SevenNet-l3i5 calculations in SevenNet are used to identify, among 15 crystals of four elements, a crystal whose longitudinal speed of sound equals 2.5 km/s within 0.2 km/s. One candidate is calculated at a time. For every candidate, the mean atomic mass is already available and is listed below.

| candidate | structure | mean atomic mass (u) |
|---|---|---|
| CdPbSeS | R3m | 108 |
| TiNiMo2Ge8 | Pm | 73 |
| Al2Ga4P3N3 | P3m1 | 39 |
| ZnCdHgS3 | Imm2 | 79 |
| VAl6GaO12 | R3 | 24 |
| Ba2HfGeO6 | P4/mmm | 62 |
| ZnPb5Se2S4 | C2/m | 116 |
| La2TiSnO6 | R-3 | 54 |
| GaIn2Te2Se | P3m1 | 106 |
| NaSr2AuO4 | P4/mmm | 57 |
| Sr2FeBiO6 | P4/mmm | 54 |
| RbKMg2F6 | P4/mmm | 29 |
| ZrTiSn2O6 | P4/mmm | 47 |
| HfTi2SiO8 | Pmmm | 36 |
| Al5SbAs3P | R3m | 51 |

The choice of candidates is guided by earlier results for crystals of four elements, in which those with a higher mean atomic mass mostly show a lower longitudinal speed of sound.

Calculation of the first candidate, Ba2HfGeO6, gives 6.2 km/s.

As the result is too high, CdPbSeS is calculated next, its mean atomic mass of 108 u being higher. It yields 3.2 km/s.

The value exceeds the target, so a candidate with a higher mean atomic mass is chosen. For ZnPb5Se2S4 (116 u), 2.4 km/s is obtained.

This crystal is therefore the one sought, and the search was ended after three runs.